The task: find the biaxial strain in the (0001) plane at which TaNbN2 (P-6m2) has an in-plane stress of -6.6 GPa, within 1.0 GPa. We calculate with PET-OMAD-S in UPET 0.3.1. Runs are available at -2, -1, +1 and +2 % and at no other setting, so the answer must be one of these.

At +2 %, our first run yields 10.6 GPa. The value so far is too high. Since more stretching needs more tensile stress, we move to +1 %, which gives 5.6 GPa. A linear estimate from the last two runs points to about -1.4 %. We run at -1 %, the closest setting we have, and get -6.4 GPa. That value lies close enough to the target, -6.6 GPa, and we stop after three runs.